The task is to find, among 11 crystals of three elements, a crystal with a formation energy of 0.77 eV/atom. The tolerance is 0.05 eV/atom. The calculations use optB86b-vdW in VASP 6.6.1, one candidate at a time. The following table gives one known value per candidate, the mean atomic mass.

<table>
<tr><th>candidate</th><th>mean atomic mass (u)</th></tr>
<tr><td>HfMo2Si6 (C222)</td><td>60</td></tr>
<tr><td>AlCu2Sn3 (Fmm2)</td><td>85</td></tr>
<tr><td>Ca2ZnO3 (P-6m2)</td><td>32</td></tr>
<tr><td>Hf2TiC3 (I4/mmm)</td><td>73</td></tr>
<tr><td>Zn5Se3S2 (I-4m2)</td><td>63</td></tr>
<tr><td>MnNi2Si (Heusler)</td><td>50</td></tr>
<tr><td>Cr2TlCo (Heusler)</td><td>92</td></tr>
<tr><td>Ti3VSi8 (C222)</td><td>35</td></tr>
<tr><td>Al4PN3 (P-43m)</td><td>23</td></tr>
<tr><td>ZnCd2O3 (P-6m2)</td><td>56</td></tr>
<tr><td>Pt2SiGe (P2_1/m)</td><td>123</td></tr>
</table>

Within crystals of three elements, crystals with a higher mean atomic mass mostly show a higher formation energy. This comes from earlier results. It guides which candidate we try.

1. HfMo2Si6 is the first candidate. It gives a formation energy of −0.44 eV/atom.
2. The value is too low. We therefore choose a crystal with a higher mean atomic mass. That crystal is Cr2TlCo, with 92 u. It gives 0.75 eV/atom.

This crystal meets the target within the tolerance. No further candidates are needed.